# Finding the biaxial strain in its plane that gives Sn4TeSe3 (single layer) the wanted minimum direct gap

Problem: at which biaxial strain in its plane does the minimum direct gap of Sn4TeSe3 (single layer) reach 1.03 eV, to within 0.01 eV? We answer this with LDA calculations in GPAW. We did not relax the structures again, since they had already been relaxed with HSE06. Keep in mind that calculations are available only at 0, +0.75, +1.5 and +2.25 %, so the answer has to be one of these settings.

The calculation at +2.25 % comes out at 1.13 eV. Result of the first run, at an extreme setting: too high. Settings on one side are therefore excluded, and +1.5 % is run next. It gives 1.08 eV.

Fitting a straight line to the last two results suggests +0.75 %. Rounding to the nearest available setting, we run +0.75 % and get 1.03 eV. That is within the tolerance, which ends the search after three runs.